MACE-MPA-0 calculations in MACE, one candidate at a time, are used to find which of 13 crystals of space group P6_3/mmc has a maximum zone-centre phonon frequency without LO shift of 235.88 cm⁻¹ to within 20.00 cm⁻¹.

Each candidate's volume per atom is already known from earlier calculations, as listed below.

```
candidate	volume per atom (Å³)
BaZrSe3	29.5
LuAuO2	15.8
Ti2Zn	16.2
Zr3C2	15.9
Hf4Al3C6	12.1
CsAsO2	17.3
InC	16.8
Ti2TaC2	12.8
Li3Bi	20.9
MgWN2	10.0
Zn2AlInO5	11.9
InAuO2	15.6
MnBeN2	7.3
```

For crystals of space group P6_3/mmc, earlier results link volume per atom and maximum zone-centre phonon frequency without LO shift: where the volume per atom is larger, the maximum zone-centre phonon frequency without LO shift is mostly lower. This sets the order of the search. The first candidate is MnBeN2. Its maximum zone-centre phonon frequency without LO shift comes out as 637.88 cm⁻¹. Too high. Li3Bi, whose volume per atom is 20.9 Å³, is larger in volume per atom and gives 367.92 cm⁻¹. From the last two results on a straight line, the target lies at about 27.6 Å³ in volume per atom. The run on BaZrSe3 (29.5 Å³) gives 232.51 cm⁻¹. That is within the tolerance around the target of 235.88 cm⁻¹, so this crystal is the answer. The search took three runs.